Using Quantum ESPRESSO with PBEsol, we search for the biaxial strain in its plane at which the electron affinity of GaSe (single layer) equals 3.97 eV to within 0.04 eV. Calculations can be run only at the settings 0, +1, +2 and +4 %.

We start with 0 % and obtain 3.77 eV. Since the first run sat at an extreme setting and gave too low a value, only one direction is left to search. The next run used +1 %. It gave 3.95 eV. This is within the tolerance, so the search ends here.